Screening crystals of space group P4/mmm that contain bromine by minimum direct gap

Among 8 crystals of space group P4/mmm that contain bromine, we want one whose minimum direct gap is 0.9 eV, within 0.1 eV. The minimum direct gap is calculated for each candidate in turn, with SCAN in VASP.

For each candidate, the volume per atom from earlier calculations is listed below.

| candidate | volume per atom (Å³) |
|---|---|
| CsSnBrCl2 | 36.09 |
| KCdI2Br | 38.41 |
| RbPbI2Br | 46.87 |
| KBaI2Br | 56.08 |
| CsPbI2Br | 46.99 |
| K2PdBr4 | 33.41 |
| CsGeI2Br | 39.33 |
| CsSnI2Br | 45.13 |

The choice is guided by earlier results for crystals of space group P4/mmm that contain bromine, where a larger volume per atom usually came with a larger minimum direct gap.

The first candidate is CsSnBrCl2, and its minimum direct gap comes out at 0.7 eV.

Below target, so on to KCdI2Br, where the volume per atom is larger (38.41 Å³). It gives 0.9 eV.

That matches the target of 0.9 eV, and the search ends with this crystal.